**Density among crystals that contain ruthenium**

We look for a density of 7.177 g/cm³, within 0.300 g/cm³, among 14 crystals that contain ruthenium. Each candidate gets its own r2SCAN calculation in VASP.

The mean atomic mass is known for every candidate. It is given below:

| candidate | structure | mean atomic mass (u) |
|---|---|---|
| HfRu | CsCl type | 139.8 |
| Al4RhRu3 | Im-3m | 64.3 |
| IrRu2MoO8 | Pm | 51.5 |
| RuW | P4/nmm | 142.5 |
| CoRu7 | P-6m2 | 95.8 |
| TiRuTe | half-Heusler | 92.2 |
| IrRuW2O8 | Cmm2 | 65.7 |
| Ni3RuSiGe3 | Pm | 65.4 |
| BaSrRu2O6 | P4/mmm | 52.3 |
| TiRuCN | R3m | 43.7 |
| PdRu | WC type | 103.7 |
| TiTaCuRu | P4mm | 98.4 |
| CoNi2RuSi8 | R3m | 41.8 |
| HfTiRu2N2 | Pm | 76.1 |

Earlier results for crystals that contain ruthenium show that a higher mean atomic mass mostly goes with a higher density. This guides the choice among these candidates. First comes Ni3RuSiGe3. The calculated density is 8.139 g/cm³. Since the result is too high, the next choice is BaSrRu2O6, with a lower mean atomic mass of 52.3 u. The calculation gives 6.886 g/cm³. This crystal is the one we were looking for. The search ends after two runs.